For HfRe2 (P6_3/mmc), the aim is to locate the share of Hf replaced by Zr at which the volume per atom equals 17.24 Å³ within 0.02 Å³. The runs below were done with r2SCAN in VASP 6.6.1. For this question the available runs cover 0, 25, 50, 75 and 100 % only.

The opening run is made at 50 % and comes out at 17.19 Å³. The result is below what is sought. To learn which way the setting should change, a second calculation is done at 100 %, which gives 17.34 Å³. By a linear estimate from the last two runs, the target should lie near 67 %. Using the closest available setting, 75 %, gives 17.27 Å³. This search does not end in a match. The results for the neighbouring settings 50 % and 75 % lie on either side of the target of 17.24 Å³, each outside the tolerance. The nearer is 75 % at 17.27 Å³. By linear interpolation, the target corresponds to about 66 %.